# Selecting from films with (010) faces by target electron affinity

Calculations with HSE06@PBE in GPAW 26.7.0 are run on one candidate at a time to find which of 13 films with (010) faces has an electron affinity of 3.9 eV, within 0.1 eV. The geometries used were relaxed with PBE in advance. For each candidate, the band gap from earlier calculations is as follows.

| candidate | crystal structure | film | band gap (eV) |
|---|---|---|---|
| Si7Ge(010) | Cmm2 | 9.5 Å, H-capped | 1.3 |
| SnPb2S3(010) | P2_1/m | 4.2 Å | 2.2 |
| Ba2LaTaO6(010) | C2/m | 6.1 Å | 3.7 |
| SiGe(010) | Pmm2 | 5.9 Å, H-capped | 2.2 |
| BeCd2Se2S(010) | Imm2 | 6.1 Å | 2.2 |
| Ge2SiN4(010) | P2_1/m | 6.1 Å | 2.5 |
| InAlN2(010) | Pmc2_1 | 17.4 Å | 2.0 |
| Ga2InN3(010) | Imm2 | 5.0 Å | 1.9 |
| Al2SbP(010) | Cm | 10.4 Å | 1.3 |
| Al4As3P(010) | Cm | 6.0 Å | 1.0 |
| MgSiAs2(010) | Pna2_1 | 4.2 Å | 2.1 |
| Zr2HfO6(010) | – | 8 Å, Hf at the surface | 3.5 |
| Ag2O3(010) | Fdd2 | 13.0 Å | 1.2 |

Among films with (010) faces, a larger band gap has mostly gone with a smaller electron affinity in earlier results. The choice follows this.

First comes BeCd2Se2S(010). Its electron affinity is 3.6 eV.

Below target. Next is InAlN2(010), whose band gap is smaller, at 2.0 eV. It returns 4.0 eV.

The result is close enough to the target, and the search among crystals stops here.